Which of 13 crystals of three elements has a volume per atom of 29.646 Å³, within 0.700 Å³? The volume per atom is calculated with PET-OMAD-S in UPET, one candidate at a time. The following table gives the known mean atomic mass of every candidate.

| candidate | structure | mean atomic mass (u) |
|---|---|---|
| LiAl2Cd2 | P4/nmm | 57.14 |
| SrAg2Ge2 | I4/mmm | 89.72 |
| CsGaSe3 | P2_1/c | 87.91 |
| TiNiSi2 | P4/mmm | 40.68 |
| TiNbSi4 | Amm2 | 42.19 |
| MgZnCd2 | Heusler | 78.63 |
| Sr4P2O | I4/mmm | 61.20 |
| SiGeSn2 | Pm | 84.53 |
| VMoS5 | I4mm | 43.88 |
| GaAgTe2 | P-4m2 | 108.20 |
| Al2CuPt | P-3m1 | 78.15 |
| AlRu3Si2 | P-3m1 | 64.39 |
| KNbO3 | R3m | 36.00 |

Earlier results for crystals of three elements show that those with a higher mean atomic mass mostly have a larger volume per atom. This guides the choice of candidates. For Al2CuPt, chosen first, the result is 15.945 Å³. A candidate with a higher mean atomic mass should bring the value up. The next one is GaAgTe2, whose mean atomic mass is 108.20 u, and it gives 30.111 Å³. The search ends here after two runs: this crystal meets the target.